At what biaxial strain in the (001) plane does Ga2PN (P4/mmm) have a strain normal to the plane of 1.2 %, to within 0.2 %? I find out with calculations in the unnamed plane-wave code, using r2SCAN. Calculations can be done at -2.4, -1.2, +1.2 and +2.4 % and at no other settings.

At -2.4 % the result is 1.7 %.

With the value too high at this point, I use the fact that a crystal that is stretched in a plane usually gets thinner across it. Accordingly I run +1.2 % next, which gives -0.7 %.

The linear estimate through the last two points is -1.6 %. Taking the nearest available setting, -1.2 %, I obtain 0.8 %.

Since the settings -2.4 % and -1.2 % are adjacent and bracket 1.2 % without either coming within the tolerance, no setting satisfies the target. I take -1.2 %, with 0.8 %, as the closest result. Linear interpolation between the two suggests about -1.7 %.